The search covers 10 crystals of space group C2/m, with a minimum direct gap of 0.859 eV, within 0.040 eV, as the aim. One candidate at a time is calculated with LDA in GPAW. All structures used here had previously been relaxed with r2SCAN. Already known for each candidate is the mean atomic mass, listed as follows.

| candidate | mean atomic mass (u) |
|---|---|
| YGaN2 | 46.66 |
| SiGe2 | 57.78 |
| MgZnSiO4 | 25.97 |
| SiGe2SnO8 | 35.00 |
| TiGe3O8 | 32.81 |
| ZrHfSn2S8 | 63.63 |
| YInN2 | 57.94 |
| Ge3SnO8 | 38.72 |
| TiSi3O8 | 21.68 |
| In2Ge2O7 | 44.26 |

Among crystals of space group C2/m, a higher mean atomic mass has mostly come with a smaller minimum direct gap in earlier results, which guides the selection.

1. Starting with TiSi3O8, the result is 1.661 eV.
2. Too high. Moving to a higher mean atomic mass, the next candidate is SiGe2SnO8 (35.00 u), which gives 1.884 eV.
3. Contrary to the rule of thumb, SiGe2SnO8 lies further from the target, which shows that the mean atomic mass does not decide alone. The search continues. Since the result lies above the target, the next candidate should have a higher mean atomic mass. The choice is SiGe2 (57.78 u), giving 0.879 eV.

This crystal matches the target, and the search ends here.